## Matching the phonon-limited hole mobility at 300 K to a target across crystals that contain calcium

The goal is a phonon-limited hole mobility at 300 K of 60 cm²/(V s), to within 2 cm²/(V s), among 9 crystals that contain calcium. Candidates are calculated one after another with r2SCAN in VASP. Mobilities combine HSE06 bands (VASP) with GGA electron–phonon couplings (Quantum ESPRESSO).

The candidates and their effective hole masses, as obtained in earlier calculations:

| candidate | structure | hole mass (mₑ) |
|---|---|---|
| Ca3SeS2 | P-3m1 | 0.5 |
| SrCa2Sb2 | P-3m1 | 0.5 |
| Ca2AuP | Heusler | 0.1 |
| CaAl2C2 | P-3m1 | 0.5 |
| SrCa2P2 | P-3m1 | 0.8 |
| SrCa2As2 | P-3m1 | 0.6 |
| SrCa2Te3 | P-3m1 | 0.4 |
| SrCa2Se3 | P-3m1 | 0.4 |
| Sr2CaTe3 | P-3m1 | 0.4 |

Guide for the choice: in earlier results for crystals that contain calcium, the phonon-limited hole mobility at 300 K was mostly lower where the effective hole mass was larger.

The first candidate is Ca2AuP, with a phonon-limited hole mobility at 300 K of 1099 cm²/(V s). The value exceeds the target, so the next candidate has a larger effective hole mass. SrCa2As2, at 0.6 mₑ, gives 19 cm²/(V s). Since that is too low, Ca3SeS2, with a smaller effective hole mass of 0.5 mₑ, is next. Result: 29 cm²/(V s). The result is below the target. We move to a smaller effective hole mass and take SrCa2Te3 (0.4 mₑ), which gives 59 cm²/(V s). The crystal fits the target 60 cm²/(V s). The search is finished.